Which biaxial strain in the (110) plane gives the minimum direct gap we want for Zn2SeS (P-4m2)

For Zn2SeS (P-4m2) we search for the biaxial strain in the (110) plane that gives a minimum direct gap of 1.43 eV within 0.01 eV. Each run is a PBE calculation in GPAW 26.7.0. Calculations can be done at 0, +0.8, +1.6 and +2.4 %, and at no other setting.

We start at 0 % and get 1.49 eV. With the first run at an end of the range and its value too high, there is just one side left to search. Next in line is +0.8 %, giving 1.43 eV. This is close enough to the target of 1.43 eV, and the search stops after two runs.